The question was which of 12 crystals that contain bismuth has a minimum direct gap of 3.24 eV, to within 0.10 eV. I calculated the minimum direct gap for one candidate at a time with PBE in SIESTA. Earlier calculations already give us the mean nearest-neighbour distance for every candidate, listed here:

| candidate | mean nearest-neighbour distance (Å) |
|---|---|
| CsZr2BiO6 (P4/mmm) | 2.25 |
| Na6BiSbO8 (P2) | 2.19 |
| Ba2TaBiO6 (R-3) | 2.19 |
| BeBi3PS4 (P-43m) | 2.44 |
| Sr2Ca2Bi2O (Imm2) | 2.82 |
| Na2Bi2SO3 (Imm2) | 2.39 |
| InBiTeS2 (Imm2) | 2.66 |
| Bi3SbTe5Se (Cm) | 3.05 |
| TaBiO4 (Cmc2_1) | 2.03 |
| SnPbBi2O6 (R-3) | 2.23 |
| LiHf2BiO6 (C2/m) | 2.04 |
| CaTaBiO6 (F-43m) | 2.09 |

Earlier results for crystals that contain bismuth show that those with a larger mean nearest-neighbour distance mostly have a smaller minimum direct gap, and I used that to guide the choice. For Ba2TaBiO6, the first candidate, the minimum direct gap came out as 2.65 eV. Since the result is below the target, I picked TaBiO4, whose mean nearest-neighbour distance is smaller, at 2.03 Å. It came out at 3.24 eV. So this is the crystal in question, and the search ended after two runs.